The strain along [100] under uniaxial stress at which the mean nearest-neighbour distance of ScNbVMo (Pm) reaches 2.632 Å, within 0.001 Å, is sought here by calculations with PET-OMAD-S in UPET 0.3.1. The settings considered here are restricted to 0, +0.75, +1.5 and +2.25 %.

An initial run is made at 0 % and results in 2.638 Å. The first calculation used the setting at one end of the range and gave a value above the target. The search was accordingly restricted to the remaining side, where +1.5 % yielded 2.627 Å. From a straight line through the two most recent results, the target is expected at about +0.82 %. The run is made at +0.75 %, the nearest available setting, and gives 2.632 Å. The required setting is +0.75 %, for which 2.632 Å is found.

For reference, the runs discussed above are collected in the table below in the sequence in which they were carried out.

| strain (%) | mean nearest-neighbour distance (Å) |
|---|---|
| 0 | 2.638 |
| 1.5 | 2.627 |
| 0.75 | 2.632 |